Identification of a crystal with a given ionisation energy from among films with (110) faces

Among 14 films with (110) faces, one is sought whose ionisation energy equals 5.0 eV within 0.1 eV. The candidates are calculated one after the other with PBE in SIESTA 5.4.2.

The values of band gap from earlier calculations are collected in the following table.

| candidate | crystal structure | film | band gap (eV) |
|---|---|---|---|
| Ge2N2O(110) | Imm2 | 11.8 Å | 1.7 |
| AlN(110) | rock salt | 7.2 Å | 0.7 |
| Cs2SnI4Br2(110) | Imm2 | 13.7 Å | 0.7 |
| InAs(110) | – | 11 Å, As at the surface | 0.6 |
| AlCuTe2(110) | I-42d | 6.5 Å | 0.3 |
| Li3Al3Br2F10(110) | – | 9 Å, Br at the surface | 4.5 |
| SiO2(110) | C222_1 | 13.2 Å | 1.5 |
| ZnS(110) | zinc blende | 11.6 Å | 2.5 |
| BaWO4(110) | I4_1/amd | 8.5 Å | 4.2 |
| K2NaF3(110) | – | 11 Å, Na at the surface | 4.7 |
| SrCl2(110) | fluorite | 22.0 Å | 4.9 |
| AlP(110) | zinc blende | 9.7 Å | 1.0 |
| ZnTe(110) | zinc blende | 15.3 Å | 1.5 |
| Si(110) | diamond | 3.9 Å, H-capped | 2.2 |

Earlier results for films with (110) faces show that those with a larger band gap mostly have a higher ionisation energy. This guides the choice of candidates.

For BaWO4(110), the first candidate, the calculation gives 6.6 eV.

The result lies above the target. The next choice is therefore AlP(110), whose band gap of 1.0 eV is smaller. Its result is 5.6 eV.

As the value exceeds the target, the next candidate should have a smaller band gap. This is AlCuTe2(110), at 0.3 eV, which gives 5.1 eV.

This crystal therefore satisfies the condition, and the search ends after three runs.